We look for the pressure that brings the lattice parameter a of KCaZrTaO6 (F-43m) to 8.0948 Å, with a tolerance of 0.0050 Å, using SevenNet-l3i5 calculations in SevenNet. Calculations are possible at 0, 2, 4, 6 and 8 GPa, but not at any setting in between.

We start at 4 GPa, which gives 8.1369 Å. The value so far is too high. Since pressure usually shortens the lattice parameters, the next setting should be 6 GPa, which gives 8.1080 Å. The direction was right but the step too short, so we continue to 8 GPa, which gives 8.0805 Å. No available setting meets the target. The results for the neighbouring settings 6 GPa and 8 GPa bracket 8.0948 Å, yet both lie outside the tolerance. The best we can do is 6 GPa, which gives 8.1080 Å, and linear interpolation puts the target at roughly 7.0 GPa.

All of the runs mentioned in this section are set out in the table below, in order of when they were carried out.

| pressure (GPa) | a (Å) |
|---|---|
| 4 | 8.1369 |
| 6 | 8.1080 |
| 8 | 8.0805 |